Finding the biaxial strain in the (001) plane that gives VPtSiGe (Pm) the wanted strain normal to the plane

The task is to find out at which biaxial strain in the (001) plane the strain normal to the plane of VPtSiGe (Pm) equals 3.080 %, within 0.300 %, using calculations with PBEsol in VASP 6.6.1. The available settings are -3, -1.5, +1.5 and +3 %, and runs can only be done at these values.

We start at +1.5 % and get -1.409 %. The current result is too low. We can use what we know, namely that a crystal that is stretched in a plane usually gets thinner across it, to pick -3 % as the next setting. It gives 3.135 %. We have hit the target of 3.080 % closely enough, so no more runs are needed. In total the search took two runs.